Among 14 crystals that contain oxygen, we look for one whose refractive index comes to 2.27 within 0.03, calculating the refractive index with PBEsol in VASP for one candidate after another.

Previous calculations have already established the minimum direct gap of the candidates, and these values are listed here.

```
candidate            minimum direct gap (eV)
TiCO4 (P6_3mc)                         3.539
BaCdC2O6 (R-3m)                        2.746
MgVAsO6 (Cm)                           2.231
YAsO4 (I4_1/amd)                       3.793
Rb2Li2Br2O (I4/mmm)                    2.095
MoTeO6 (P4mm)                          1.354
CsPTeH2O3 (Cm)                         2.671
BaSrTiO4 (I4mm)                        2.047
YNbO4 (P-4m2)                          2.103
Hf2TiSiO8 (Cmm2)                       2.109
HfTiSn2O6 (Amm2)                       1.922
TiSn3O8 (I-42m)                        2.014
Y3GaO6 (R3)                            4.321
Ca2TiSnO6 (P4mm)                       2.552
```

Earlier results for crystals that contain oxygen show that those with a larger minimum direct gap mostly have a lower refractive index. This guides the choice among the candidates.

The first candidate is TiCO4, whose refractive index comes out as 1.80. The value is below the target, and the next candidate is therefore MgVAsO6, whose minimum direct gap of 2.231 eV is smaller. Its result is 1.94. Being too low, this points towards a smaller minimum direct gap. The candidate MoTeO6, with a minimum direct gap of 1.354 eV, gives 2.40. The last two results, read as a straight line, place the target at a minimum direct gap of about 1.602 eV. This points to HfTiSn2O6, the nearest of the remaining candidates at 1.922 eV, which gives 2.59. The result for HfTiSn2O6 departs from the target, against the rule of thumb, which makes clear that the minimum direct gap is not all that counts. The search proceeds nonetheless. To bring the result down, a crystal with a larger minimum direct gap is chosen, namely Hf2TiSiO8 at 2.109 eV, and it yields 2.29. That agrees with 2.27 within the tolerance, so this crystal is the one we were looking for.